For CrSi2 (P6_422), what biaxial strain in the (0001) plane gives a minimum direct gap of 1.666 eV within 0.005 eV? Calculations with HSE06, done in VASP 6.6.1, will tell us. The structures themselves come from an earlier relaxation with PBE, not from the method used for the properties. The available settings are -2.25, -1.5, -0.75 and 0 %. Any answer therefore has to be one of these values.

To start, we try 0 %, which gives 1.592 eV.

We started at the edge of the range of settings. That result was too low, which left only the settings on one side as candidates. Of these, -1.5 % came next, with a result of 1.666 eV. This result meets the target within the tolerance, so we stopped the search at this point.